Among 9 crystals of two elements, we seek one whose density equals 1.136 g/cm³ within 0.200 g/cm³. The density is computed with PBE in VASP, for a single candidate per run. We already know the mean atomic mass of all candidates, as listed here.

<table>
<tr><th>candidate</th><th>mean atomic mass (u)</th></tr>
<tr><td>Sb8H (Pm-3m)</td><td>108</td></tr>
<tr><td>Mg7Se (I4/mmm)</td><td>31</td></tr>
<tr><td>Al3Pd (Cm)</td><td>47</td></tr>
<tr><td>RbBr (P6_3/mmc)</td><td>83</td></tr>
<tr><td>NaS6 (P6/mmm)</td><td>31</td></tr>
<tr><td>SnTe3 (Cu3Au type)</td><td>125</td></tr>
<tr><td>AuW7 (F-43m)</td><td>185</td></tr>
<tr><td>CaH4 (Pm-3m)</td><td>9</td></tr>
<tr><td>Ca2I (antifluorite)</td><td>69</td></tr>
</table>

To guide the choice, we rely on a trend seen in earlier results for crystals of two elements: where the mean atomic mass is higher, the density is mostly higher as well.

We start with SnTe3 and obtain a density of 7.147 g/cm³.

Since we are above the target, we move to a lower mean atomic mass. Al3Pd, at 47 u, gives 4.867 g/cm³.

That is too high, so a crystal with a lower mean atomic mass is next: CaH4, with a mean atomic mass of 9 u. It gives 1.003 g/cm³.

Hence this crystal is the one we set out to find, and the search ends.